## Finding the pressure that gives Ti2Ag (I4/mmm) a chosen lattice parameter c

Using PET-OMat-S in UPET 0.3.1, we determine the pressure at which Ti2Ag (I4/mmm) attains a lattice parameter c of 12.046 Å, to within 0.003 Å. We compute this quantity only at 0, 1.5, 3 and 4.5 GPa.

At 0 GPa, the calculation yields 12.096 Å.

With the current value too high, we turn to 3 GPa, because pressure usually shortens the lattice parameters. This run yields 12.047 Å.

With this value inside the tolerance around the target of 12.046 Å, the search concludes.